## Search over pressure for a target mean nearest-neighbour distance in YNiBi (half-Heusler)

The aim here is to find the pressure at which YNiBi (half-Heusler) has a mean nearest-neighbour distance of 2.75 Å, within 0.01 Å. The mean nearest-neighbour distance was calculated with r2SCAN in GPAW. Runs could be performed only at 0, 2, 4 and 8 GPa.

A first run at 0 GPa gives 2.79 Å.

Our value is too high. We know that pressure usually brings the atoms closer together, so the next setting to try is 4 GPa, and it yields 2.75 Å. The result falls within the tolerance, which completes the search after two runs.